Finding the pressure at which In3Sb2As (Imm2) reaches a target density

At what pressure is the density of In3Sb2As (Imm2) 5.62 g/cm³, to within 0.02 g/cm³? We find out with PET-OMat-S calculations in UPET. Runs are possible only at 0, 1, 2 and 4 GPa.

The first run, at 0 GPa, gives 5.38 g/cm³. Because pressure raises the density, a value that is too low calls for a step toward 2 GPa. That run yields 5.62 g/cm³. That is within the tolerance. The search ends after two runs.